The aim here is to find at which pressure the Fermi velocity of AlCoAg2 (P3m1) comes to 4.35 ×10⁵ m/s, within 0.02 ×10⁵ m/s. I answer this with PBEsol calculations in VASP 6.6.1. Calculations can be carried out only at the following settings: 0, 5, 10 and 15 GPa.

The initial calculation at 0 GPa resulted in 3.89 ×10⁵ m/s. My first run, at an end of the range of settings, fell short of the target. With every remaining setting on one side of it, I continued with 10 GPa and obtained 4.17 ×10⁵ m/s. A linear estimate from the last two runs places the target near 16.4 GPa. I therefore ran at 15 GPa, the closest setting available, and obtained 4.34 ×10⁵ m/s. This is close enough to 4.35 ×10⁵ m/s to fall within the tolerance, so no further runs were needed.

Below, each of the runs described above appears in the order in which I performed it.

```
pressure (GPa)  mean Fermi velocity (×10⁵ m/s)
0                                         3.89
10                                        4.17
15                                        4.34
```